Among 14 crystals of space group Fm-3m, I looked for one with a Debye temperature of 428.00 K, give or take 20.00 K. Each candidate was calculated separately with MACE-MPA-0 in MACE.

Known mean atomic mass for all candidates:

\begin{tabular}{lr}
\hline
candidate & mean atomic mass (u) \\
\hline
Cr6Cu2CN & 46.51 \\
Ca2SiGeO6 & 27.69 \\
Ta3Nb & 158.94 \\
FeW3 & 151.84 \\
Ni7Ru & 63.99 \\
BaCaSn2O6 & 51.08 \\
Ba2SnPbO6 & 69.66 \\
Rb2SeBr6 & 81.04 \\
SrCaRu2O6 & 42.58 \\
KLaTi2O6 & 36.97 \\
Ba2AlOsO6 & 58.79 \\
Ba2ZrHfO6 & 64.04 \\
Sr2RuSnO6 & 49.10 \\
Sr2ZnTeO6 & 46.42 \\
\hline
\end{tabular}

The earlier results for crystals of space group Fm-3m point to a trend: a higher mean atomic mass mostly goes along with a lower Debye temperature. That's what guides the choice here. The first candidate is Ca2SiGeO6, and its Debye temperature comes out at 835.48 K. That's above the target. Next is FeW3, whose mean atomic mass is higher at 151.84 u, and it gives 329.41 K. That's below the target. Next is Rb2SeBr6, whose mean atomic mass is lower at 81.04 u, and it gives 115.16 K. Rb2SeBr6 went in the opposite direction to what the mean atomic mass suggested, so the mean atomic mass is only a rough guide. Since the result is below the target, I picked a crystal with a lower mean atomic mass, KLaTi2O6 with 36.97 u, and got 657.18 K. From the last two results, a linear estimate gives a mean atomic mass of about 55.60 u. Of the remaining crystals, Ba2AlOsO6 is nearest with 58.79 u. Its result is 443.03 K. It's within the tolerance, so this is the one. Total: five runs.